Here the share of Zn replaced by Cd is varied until the volume per atom of Zn5TeS4 (I-4m2) comes to 25.155 Å³, allowing 0.200 Å³ either way. Each run is a Stillinger-Weber calculation in LAMMPS. The set of settings is fixed at 0, 40, 60, 80 and 100 %, and runs outside that set are not possible.

Starting at 60 %, the calculation gives 24.209 Å³. Since the result is too low and a single run cannot tell the direction, I checked 40 % as well. The result there is 23.362 Å³.

A linear estimate based on the last two runs suggests 82 %. The closest setting is 80 %, and the calculation there gives 25.290 Å³. That counts as a match for the target, and the search is finished after three runs.